The aim here is to find, among 15 crystals of three elements, one with a volume per atom of 29.32 Å³ to within 0.80 Å³. Each candidate is calculated in turn using LDA in SIESTA 5.4.2.

The candidates and their known mean atomic mass are as follows.

| candidate | structure | mean atomic mass (u) |
|---|---|---|
| Na4H3Cl | Pm-3m | 16.30 |
| VBiC2 | R3m | 70.99 |
| In3SbAs2 | I-4m2 | 102.68 |
| AgB3P3 | Pm | 33.32 |
| Sc3AlN | Pm-3m | 35.17 |
| Pb4TeSe3 | Pm-3m | 149.16 |
| SrTiO3 | P4/mbm | 36.70 |
| K2BrCl | R-3m | 48.39 |
| MoPN3 | Amm2 | 33.79 |
| TaMoTe4 | P-6m2 | 131.22 |
| W2Se3S | P-6m2 | 106.11 |
| HfWN2 | P-6m2 | 97.59 |
| MgAl2O4 | Imma | 20.32 |
| In4Se3S | P-6m2 | 91.03 |
| AlAgGe | half-Heusler | 69.16 |

Looking at earlier results for crystals of three elements, a higher mean atomic mass usually comes with a larger volume per atom. The search makes use of this. The search opens with VBiC2, and its volume per atom is 16.37 Å³. Too low, so a higher mean atomic mass is called for. The next choice is Pb4TeSe3, at 149.16 u, and it yields 29.46 Å³. That settles it: this is the crystal the search set out to find.